Exercise: which of 16 crystals that contain hafnium has a density of 9.60 g/cm³, within 0.30 g/cm³? The density is calculated with PBE in VASP 6.6.1, one candidate at a time.

The table lists the known mean atomic mass of each candidate.

```
candidate              mean atomic mass (u)
Hf5N5O2 (C2/m)                           83
KLaHfTiO6 (F-43m)                        50
ZrHf2SiO8 (Amm2)                         50
ZrHfSe4 (Cmmm)                           98
ZrHf6TiN8 (Fm-3m)                        83
Zr2HfTa3N6 (Pmm2)                        82
Hf2TiVO8 (Pm)                            49
HfNbGe2 (R-3m)                          104
HfSiN2 (P-6m2)                           59
HfNb2WO8 (Pmmm)                          56
HfMoP2 (P-3m1)                           84
HfSi4C5 (R3m)                            35
HfSi4GeC6 (P3m1)                         36
HfTiN (Cmmm)                             80
HfTiV2O8 (P2)                            38
HfRuSb (half-Heusler)                   134
```

For crystals that contain hafnium, earlier results link the two properties: a higher mean atomic mass mostly comes with a higher density. This tells us which candidate to try. For ZrHf2SiO8, the first candidate, we get 7.47 g/cm³. The value is below the target. The next candidate should have a higher mean atomic mass. We take HfTiN, whose mean atomic mass is 80 u. The result is 9.54 g/cm³. For HfTiN we get 9.54 g/cm³. This is close enough to 9.60 g/cm³. In total we made two runs.